The aim is to find the biaxial strain in its plane at which the film height of HfTaSe4 (single layer) comes to 3.306 Å, within 0.006 Å, using PBE calculations in GPAW 26.7.0. Calculations can be carried out only at the following settings: -2, -1, 0, +1 and +2 %.

Starting at 0 %, the result is 3.263 Å.

Too low so far. With only one run the direction is unknown, so +1 % is tried next and gives 3.233 Å.

Next, a linear estimate through the last two runs gives about -1.4 %, so the run is made at -1 %, the nearest available. It gives 3.293 Å.

Right direction, but not far enough yet. At -2 %, further along, the result is 3.324 Å.

Results for the neighbouring settings -2 % and -1 % lie on either side of the target of 3.306 Å, and both miss the tolerance. Closest is -1 %, which gives 3.293 Å. A linear estimate between the two puts the target at about -1.4 %.